We looked for a crystal with a longitudinal speed of sound of 3.174 km/s, give or take 0.100 km/s, among 10 crystals that contain magnesium. Candidates were calculated one by one with PBE in Quantum ESPRESSO.

Here is the mean atomic mass of every candidate, known beforehand:

```
candidate  structure  mean atomic mass (u)
Mg2ZnCdS4      I-42m                    44
MgGeO3           R32                    29
MgSnN2         I-42d                    43
Mg4ZnSe5        I4/m                    56
MgB2          P6/mmm                    15
MgNi3C         Pm-3m                    42
Y4MgZnSe8      F-43m                    77
MgZnCdS3        P3m1                    50
MgGeO3           R-3                    29
BaMg2Bi2       P-3m1                   121
```

The choice is guided by earlier results for crystals that contain magnesium, where the longitudinal speed of sound is mostly lower when the mean atomic mass is higher.

Starting with MgZnCdS3, we get 4.987 km/s.

The result is above the target, so the next candidate should have a higher mean atomic mass. Y4MgZnSe8, with 77 u, comes out at 4.210 km/s.

From the last two results, a straight line suggests a mean atomic mass of roughly 113 u. We try BaMg2Bi2 (121 u), the nearest remaining, and get 3.210 km/s.

So this is the crystal we were looking for.